Goal: find the pressure at which the change in volume per atom of ScGaO3 (R3c) reaches -4.115 %, within 0.200 %. Calculations with PBE in Quantum ESPRESSO answer this. Possible settings: 2.5, 5, 7.5 and 10 GPa only.

At 5 GPa the result is -2.774 %. The result lies above the target, so a second run at 7.5 GPa is needed to find the direction. It gives -4.021 %. The search ends with this run, as the result lies within the tolerance.